# Finding the biaxial strain in the (001) plane that gives PbTiO3 (Amm2) the wanted band gap

Target: a band gap of 2.264 eV for PbTiO3 (Amm2), within 0.009 eV, to be reached by adjusting the biaxial strain in the (001) plane. Runs use PBE in FLEUR MaX-R8.1. Calculations are available at -2, -1, 0, +1 and +2 % and at no other settings.

At 0 % the result is 2.215 eV. This falls short, and the right direction is not yet known. A second run at -2 % gives 2.150 eV.

That step went the wrong way. The next run, at +1 % on the other side, gives 2.264 eV. Target reached within the tolerance after three runs, so no further runs are needed.